## Which value of the biaxial strain in the (001) plane gives MgZr2O5 (Cmcm) the required effective electron mass

Let us find the biaxial strain in the (001) plane at which MgZr2O5 (Cmcm) reaches an effective electron mass of 1.39 mₑ, to within 0.02 mₑ. We try settings one at a time, calculating each with VASP at the PBEsol level. Only the settings -1.5, -0.75, 0, +0.75 and +1.5 % are open to us, so we work with these.

We start at 0 %. The result is 1.46 mₑ. The value is above the target, but a single run does not show the direction. A second run at -1.5 % gives 1.30 mₑ. Drawing a straight line through the last two points, we expect the target near -0.66 %. We run the closest setting, -0.75 %, and get 1.38 mₑ. That is within the tolerance of the target, so no further runs are needed.

For reference, here are all the runs from this exercise, in the order they were carried out.

\begin{tabular}{lr}
\hline
strain (\%) & electron mass (mₑ) \\
\hline
0 & 1.46 \\
-1.5 & 1.30 \\
-0.75 & 1.38 \\
\hline
\end{tabular}